Target for this search: an electron affinity of 2.16 eV, within 0.10 eV, among 11 films with (010) faces. Candidates are calculated in turn with HSE06@PBE in GPAW 26.7.0. All structures come from an earlier relaxation with r2SCAN. Earlier calculations already provide band gap for all candidates, summarised in this table.

| candidate | crystal structure | film | band gap (eV) |
|---|---|---|---|
| AlIn2Sb2As(010) | Imm2 | 19.8 Å | 0.8 |
| LiHC2O2(010) | P-1 | 14.1 Å | 4.5 |
| MgZnO2(010) | Cm | 4.9 Å | 3.9 |
| ZrGeO4(010) | Cmmm | 10.0 Å | 2.5 |
| Ga4InP5(010) | Cm | 5.8 Å | 1.1 |
| CsO(010) | Immm | 9.5 Å | 2.6 |
| GeSnTe2(010) | Cm | 12.9 Å | 1.0 |
| Ta2O5(010) | Pmmn | 6.5 Å | 3.8 |
| Cd2HgSeS2(010) | Cm | 6.2 Å | 2.2 |
| CaCl2(010) | Pnnm | 13.0 Å | 6.7 |
| Al2GaAs3(010) | Imm2 | 12.2 Å | 1.7 |

For films with (010) faces, earlier results indicate that electron affinity mostly falls where band gap is larger. The search uses this to pick candidates. For the first candidate, LiHC2O2(010), the electron affinity comes out at 2.76 eV. Since the result is too high, CaCl2(010) is chosen next for its larger band gap of 6.7 eV, and it gives 2.10 eV. With this result the crystal that was looked for has been found.